### Finding the strain along [0001] under uniaxial stress that gives AlGa4Sb5 (R3m) the mean nearest-neighbour distance I want

The question is at which strain along [0001] under uniaxial stress the mean nearest-neighbour distance of AlGa4Sb5 (R3m) reaches 2.6620 Å, within 0.0008 Å, and r2SCAN calculations in VASP are used to find it. Keep in mind that the available settings are limited to -0.75, 0, +0.75 and +1.5 %.

A first calculation at 0 % comes out at 2.6577 Å.

At this point the result is too low. We know that stretching a crystal usually moves its atoms apart, so the search moves to +1.5 %, and that run gives 2.6645 Å.

A linear estimate from the last two results points to roughly +0.95 %. Running at +0.75 %, the nearest setting to that, gives 2.6625 Å.

The result is within the tolerance, which ends the search after three runs.